We determine the biaxial strain in the (001) plane at which VPtSiGe (Pm) has an in-plane stress of -4.199 GPa. The tolerance is 0.700 GPa. Calculations use PBEsol as implemented in VASP 6.6.1. Calculations are available only at -3, -1.5, +1.5 and +3 %.

At +1.5 %, the first calculation yields 3.461 GPa. The result to date is too high. The next step follows from the fact that more stretching needs more tensile stress. Setting -3 % gives -8.051 GPa. Fitting a straight line to the last two points gives roughly -1.5 %. The nearest setting we can use is -1.5 %. It returns -3.882 GPa. The search is complete after three runs, as this result lies within the tolerance.

The following table records each run in the sequence in which it was carried out.

\begin{tabular}{lr}
\hline
strain (\%) & in-plane stress (GPa) \\
\hline
1.5 & 3.461 \\
-3 & -8.051 \\
-1.5 & -3.882 \\
\hline
\end{tabular}